GeSeS (P3m1): adjusting biaxial strain in the (0001) plane to reach a chosen density

At which biaxial strain in the (0001) plane does GeSeS (P3m1) have a density of 5.061 g/cm³, within 0.007 g/cm³? We answer this question with SevenNet-l3i5+D3(BJ) calculations in SevenNet. The calculations are possible at -2.4, -1.6, -0.8 and 0 % and at no other setting.

The search starts at 0 %, where the result is 5.019 g/cm³.

So far the result is too low. We know that stretching a crystal usually lowers its density. This points to −1.6 %, which yields 5.113 g/cm³.

A straight line through the last two runs reaches the target at about −0.71 %. The nearest available setting is −0.8 %, which gives 5.064 g/cm³.

This lies within the tolerance of the target, so the search ends after three runs.